**Finding the biaxial strain in the (0001) plane that gives WC (WC type) a chosen volume per atom**

The question here is at which biaxial strain in the (0001) plane the volume per atom of WC (WC type) reaches 10.12 Å³, within 0.02 Å³. We answer it with PBEsol calculations in GPAW 26.7.0. The list of possible settings is short: -1, -0.5, 0, +0.5 and +1 %. Nothing outside that list can be run.

The first run is at 0 %, and it gives 10.29 Å³. The value so far is too high. We know that stretching a crystal usually gives it more volume, so the next setting should be on the side this points to. That is -0.5 %, and it gives 10.20 Å³. A straight line through the two most recent points crosses the target at about -0.94 %. Running at the nearest setting, -1 %, gives 10.12 Å³. That falls within the tolerance, so we are done.

Laid out in order, the runs look like this.

\begin{tabular}{lr}
\hline
strain (\%) & volume per atom (Å³) \\
\hline
0 & 10.29 \\
-0.5 & 10.20 \\
-1 & 10.12 \\
\hline
\end{tabular}